Which of 17 crystals that contain copper has a formation energy of -0.622 eV/atom, within 0.050 eV/atom? To find out, the formation energy is calculated with LDA in SIESTA 5.4.2 for one candidate at a time.

Values of the mean nearest-neighbour distance, known from earlier calculations, are available for all candidates and are gathered below.

| candidate | structure | mean nearest-neighbour distance (Å) |
|---|---|---|
| AlCuRu2 | I-4m2 | 2.604 |
| Al2CuIr | P4/mmm | 2.545 |
| HfTiCuBi3 | Pmm2 | 2.869 |
| SrCuO2 | P4/mmm | 2.091 |
| Sc2CuAg | P4mm | 2.732 |
| Cu2PdSn | Heusler | 2.636 |
| GaCuO2 | R3m | 1.888 |
| Cu2TeSe | P-6m2 | 2.570 |
| Cu3Au | Cu3Au type | 2.598 |
| Ni2Cu5 | C2/m | 2.448 |
| GaCuS2 | I-42d | 2.259 |
| Al2CuAsSe2 | I-4m2 | 2.402 |
| NiCu5Sn2 | Amm2 | 2.530 |
| Al2CuAg | P2/m | 2.645 |
| Cu4Br3Cl | P-43m | 2.318 |
| Cu2ZnSnS4 | Pmn2_1 | 2.276 |
| Al2Cu | I4/mcm | 2.489 |

Among crystals that contain copper, a larger mean nearest-neighbour distance has mostly gone together with a higher formation energy in earlier results, and the search makes use of this.

For GaCuS2, the first candidate, the calculation gives -0.752 eV/atom. With the last value too low, Cu2ZnSnS4 is taken next, as its mean nearest-neighbour distance (2.276 Å) is larger. The calculation yields -0.594 eV/atom. That matches the target of -0.622 eV/atom within the tolerance, so this is the crystal that was looked for.